Calculations with PBEsol in VASP 6.6.1 were used to establish the biaxial strain in the (10-10) plane at which TaNbMoP3 (R3) attained a mean nearest-neighbour distance of 2.4637 Å, with a tolerance of 0.0020 Å. The grid of settings comprised -1.6, -0.8, 0, +0.8 and +1.6 % only.

The initial setting was 0 %, giving 2.4864 Å.

The value obtained so far was too high. Since stretching a crystal usually moves its atoms apart, the next run used −0.8 %, which gave 2.4752 Å.

A straight line through the last two runs reached the target at about −1.62 %. The nearest available setting was −1.6 %, which gave 2.4643 Å.

This was within the tolerance, and the search ended.